Our aim was to find a candidate among 12 films with (11-20) faces with a surface energy within 0.09 J/m² of 1.68 J/m². The calculations were done one crystal at a time in UPET with PET-MAD-S 1.6.

The table below lists the mean nearest-neighbour distance of each candidate, taken from earlier calculations.

```
candidate,crystal structure,film,mean nearest-neighbour distance (Å)
MgZn3CdSe5(11-20),R3m,4.1 Å,2.4064
HfSn(11-20),R-3m,6.4 Å,2.9640
Si9C(11-20),R3m,3.7 Å,2.1306
Pb5Te2Se2S(11-20),R3m,8.8 Å,2.8655
CdSnTe2(11-20),R-3m,8.7 Å,2.8598
CoPtSeO(11-20),R3m,7.7 Å,2.0090
SnPb4Te5(11-20),R-3m,9.1 Å,3.0328
Ga2InSb3(11-20),P3m1,8.8 Å,2.6733
ZrC(11-20),R3m,6.6 Å,2.1658
GaInAsN(11-20),R3m,5.4 Å,2.1429
TaMoC2(11-20),P-6m2,8.9 Å,2.1256
KHgAs(11-20),P6_3/mmc,9.0 Å,2.7904
```

Our choice was guided by earlier results for films with (11-20) faces, where those with a larger mean nearest-neighbour distance mostly have a lower surface energy. For SnPb4Te5(11-20), our first candidate, we get a surface energy of 0.26 J/m². Since this is too low, the next candidate should have a smaller mean nearest-neighbour distance. We chose MgZn3CdSe5(11-20) (2.4064 Å) and got 0.34 J/m². This is lower than we want, so we went to TaMoC2(11-20), whose mean nearest-neighbour distance of 2.1256 Å is smaller. We get 3.25 J/m². From a straight line through the last two results, the target lies at a mean nearest-neighbour distance of about 2.2771 Å. The nearest candidate left is ZrC(11-20), with 2.1658 Å, giving 2.43 J/m². So the search stops here. To reach the target of 1.68 J/m², the mean nearest-neighbour distance would need to lie between 2.1658 Å and 2.4064 Å, judging from our results and the rule behind the search. None of the untried candidates has a mean nearest-neighbour distance in that window. The nearest result came from ZrC(11-20), at 2.43 J/m².